Calculations with PBE, performed in CP2K, are used to find the pressure that brings the volume per atom of Ni2PtSi2Ge (Pmm2) to 13.5 Å³ within 0.1 Å³. Runs can be carried out at 0, 4, 8 and 16 GPa and at no other settings.

A first run at 4 GPa gives 13.1 Å³. The last value was found to be too low. This points to the side of 0 GPa, because pressure lowers the volume per atom, and a value of 13.5 Å³ was obtained with that setting. Since the deviation from 13.5 Å³ is within the tolerance, this setting was accepted and the search was terminated after two runs.